### Locating a target volume per atom among crystals of space group Imm2

Among 14 crystals of space group Imm2, one with a volume per atom of 25.91 Å³, within 0.90 Å³, is sought. Candidates are calculated one at a time with PBE in VASP. Each candidate's mean atomic mass, known beforehand, is given below.

```
candidate   mean atomic mass (u)
ZrHfRu3N5                  64.30
Zr3Si3N8                   33.57
K2TaNbO6                   44.80
TaNbN2                     75.47
Zn3Cd4Te7                 109.93
ZrNb2Ru2N5                 54.92
GeSn3Pb2                  140.53
GeAs2Te2S2                 77.40
BaAl2SnO6                  40.60
Ga3SbP2                    65.48
Al2InAs2N                  55.44
LuScTa2O8                  59.15
Zn3TeSe2                   80.28
HoTiFe8Co3                 64.34
```

In crystals of space group Imm2, as earlier results show, the volume per atom mostly rises with the mean atomic mass, being larger where the mean atomic mass is higher, and the choice follows this.

The first candidate is K2TaNbO6, with a volume per atom of 13.24 Å³. This result is too low, so a crystal with a higher mean atomic mass is taken next: Zn3TeSe2, with a mean atomic mass of 80.28 u. It gives 25.48 Å³. This crystal matches the target, and the search ends here.